A crystal with the wanted band gap among crystals that contain lanthanum

The task is to find, among 11 crystals that contain lanthanum, one whose band gap is 2.193 eV, within 0.100 eV. I calculate candidates one by one with r2SCAN in the unnamed code.

From earlier calculations, the candidates have the following values of formation energy.

```
candidate   structure  formation energy (eV/atom)
LaAu             Cmcm                       −0.91
LaIn2            Imma                       −0.67
LaYSe3           Pnma                       −2.27
La2BeAs2Te      P-6m2                       −1.15
LaYV2O8           I-4                       −3.26
Ca3LaSn2        P-3m1                       −0.71
LaZnSbSe       P4/nmm                       −1.11
La2Y2Al2O9       P3m1                       −3.19
LaTaO4          I-4m2                       −3.36
La2ZrHfO7        Imma                       −3.83
LaInPb         I4_1md                       −0.51
```

For crystals that contain lanthanum, earlier results show the band gap mostly falling as the formation energy rises. I use this to pick the next candidate.

LaInPb goes first, at 0.000 eV.

Too low, so I move to a lower formation energy. LaYSe3 has −2.27 eV/atom and comes out at 2.224 eV.

That is within the tolerance, so this is the crystal the search was for.